This search covers 9 crystals of space group P-43m that contain phosphorus. The goal is a Young's modulus of 70.31 GPa within 2.00 GPa, and we calculate candidates one at a time using PET-OMAD-S in UPET 0.3.1. From earlier calculations, the volume per atom is already known for every candidate:

| candidate | volume per atom (Å³) |
|---|---|
| In4PN3 | 17.701 |
| In4SbP3 | 27.504 |
| Zn3Cu3P4 | 16.153 |
| Ga4PN3 | 13.337 |
| Al3BP4 | 17.987 |
| Al3GaP4 | 20.379 |
| Ga3InP4 | 21.378 |
| Ga3BP4 | 17.628 |
| In3BP4 | 21.163 |

Earlier results for crystals of space group P-43m that contain phosphorus show that those with a larger volume per atom mostly have a lower Young's modulus, which helps choose where to look next.

To start, we calculate In4PN3 and get 103.49 GPa. Being too high, this points towards a larger volume per atom. The candidate In3BP4, with a volume per atom of 21.163 Å³, gives 101.72 GPa. The result is too high, so the next volume per atom should be larger. In4SbP3 has 27.504 Å³. It gives 71.39 GPa. This is the crystal we were looking for, so the search stops here.